Which of 9 crystals of space group C2 has a density of 6.06 g/cm³, within 0.10 g/cm³? To find out, I calculated the density of the candidates one at a time with LDA in the unnamed plane-wave code. For all candidates the mean atomic mass was already available, as follows:

```
candidate   mean atomic mass (u)
In4SeS5                    69.86
LaScTaNbO8                 48.81
BaSr2Co3O6                 48.78
Ba2SrCo3O6                 52.92
YScAl3GaN6                 30.71
LaScNb2O8                  41.47
LaYNb2O8                   45.13
Cu3AuSn4                  107.81
LaScTa2O8                  56.15
```

To choose the next candidate, I relied on earlier results for crystals of space group C2: those with a higher mean atomic mass mostly show a higher density. The search began with LaScNb2O8, which gave 5.82 g/cm³. As the value was too low, I moved to LaYNb2O8, whose mean atomic mass of 45.13 u is higher. It gave 6.02 g/cm³. This is the crystal I was looking for, so the search ends here.